Question: which of 10 films with (11-20) faces reaches a surface energy of 0.435 J/m², to within 0.090 J/m²? Candidates are run one after another with PBEsol in VASP.

Earlier calculations have already provided the mean nearest-neighbour distance for all candidates. They are:

```
candidate        crystal structure   film  mean nearest-neighbour distance (Å)
CoRh(11-20)                   R-3m  7.8 Å                               2.4494
AuAsTe2(11-20)                P3m1  7.0 Å                               2.6151
TaNbC(11-20)                  P3m1  4.7 Å                               2.0926
CoPtSeO(11-20)                 R3m  7.7 Å                               2.0078
Pb5Te4Se(11-20)               R-3m  6.8 Å                               3.0686
ZnCuTe2(11-20)                P3m1  8.3 Å                               2.5122
In3AsPN(11-20)                P3m1  6.0 Å                               2.3402
InAlSb2(11-20)                 R3m  6.7 Å                               2.7068
HgPbS2(11-20)                  R3m  6.1 Å                               2.5115
Al2CO(11-20)                   R3m  4.8 Å                               1.8532
```

Among films with (11-20) faces, a larger mean nearest-neighbour distance has mostly gone with a lower surface energy in earlier results, and the search uses that as a guide.

A first calculation for CoPtSeO(11-20) gives a surface energy of 0.608 J/m². That is too high, so next comes a crystal with a larger mean nearest-neighbour distance: In3AsPN(11-20), at 2.3402 Å. It gives 0.558 J/m². Since that is too high, we pick CoRh(11-20), whose mean nearest-neighbour distance is larger at 2.4494 Å. Its result is 2.624 J/m². That went the wrong way: CoRh(11-20) is further from the target, which shows that the mean nearest-neighbour distance doesn't decide everything. We carry on. Since that is too high, we pick Pb5Te4Se(11-20), whose mean nearest-neighbour distance is larger at 3.0686 Å. Its result is 0.513 J/m². That fits, so the search stops with this crystal.